## Screening crystals of two elements for a target minimum direct gap

Which of 11 crystals of two elements has a minimum direct gap of 7.220 eV, to within 0.300 eV? I answer it with PBE in GPAW, one candidate after another. These values use structures that I first relax with r2SCAN.

The mean atomic mass is known for all candidates, as listed below.

```
candidate,mean atomic mass (u)
FeSi (P2_13),42.0
RbO (Immm),50.7
MgF2 (rutile),20.8
TlCl (CsCl type),119.9
CuCl (wurtzite),49.5
GeTe (R3m),100.1
PbS (rock salt),119.6
GeO2 (C222_1),34.9
CaC2 (C2/c),21.4
BeF2 (P3_121),15.7
ZnSe (zinc blende),72.2
```

Among crystals of two elements, a higher mean atomic mass mostly goes with a smaller minimum direct gap, according to earlier results. That guides which candidate I try. First comes BeF2. Its minimum direct gap is 8.633 eV. Since the result lies above the target, I pick FeSi, whose mean atomic mass is higher at 42.0 u. It gives 0.175 eV. Going by a straight line through the last two results, the target lies near a mean atomic mass of 20.1 u. The closest remaining candidate is MgF2, at 20.8 u, which gives 7.069 eV. This meets the target 7.220 eV within the tolerance, and the search ends with this crystal.